A crystal with a chosen maximum atomic spin moment from among films that contain nickel

The task is to find one of 8 films that contain nickel whose maximum atomic spin moment is 2.928 μB, within 0.100 μB. The maximum atomic spin moment is obtained from calculations with vdW-DF-C09 in SIESTA, made for a single candidate at a time. It should be said that the structures were not relaxed in these calculations but had been relaxed beforehand with PBEsol. Earlier calculations provide the density of states near the Fermi level for every candidate, as collected below.

| candidate | crystal structure | film | DOS within 0.2 eV of the Fermi level (states/eV per atom) |
|---|---|---|---|
| Mn2NiPd(110) | P4/mmm | 6.1 Å | 0.63 |
| Al5Fe2Ni7(110) | – | 14 Å, Fe at the surface | 0.65 |
| FeNi3(111) | Cu3Au type | 4.0 Å | 1.15 |
| NiAu(001) | C2/m | 17.1 Å | 1.28 |
| FeNi(001) | C2/m | 4.3 Å | 1.04 |
| Ni3CuPd2(100) | – | 13 Å, Cu at the surface | 1.47 |
| MnGaNi2(100) | I4/mmm | 7.5 Å | 0.75 |
| NiPt(110) | P4/mmm | 11.4 Å | 1.57 |

Earlier results for films that contain nickel show that those with a higher density of states near the Fermi level mostly have a smaller maximum atomic spin moment. This guides the choice among the candidates. The search starts with MnGaNi2(100), and the result is 3.912 μB. Being too high, this points towards a higher density of states near the Fermi level. The candidate FeNi3(111), with a density of states near the Fermi level of 1.15 states/eV per atom, gives 2.788 μB. A linear estimate through the last two points gives a density of states near the Fermi level of about 1.10 states/eV per atom for the target. The remaining candidate closest to this is FeNi(001), with 1.04 states/eV per atom, and the calculation gives 2.933 μB. That agrees with 2.928 μB within the tolerance, so this crystal is the one we were looking for.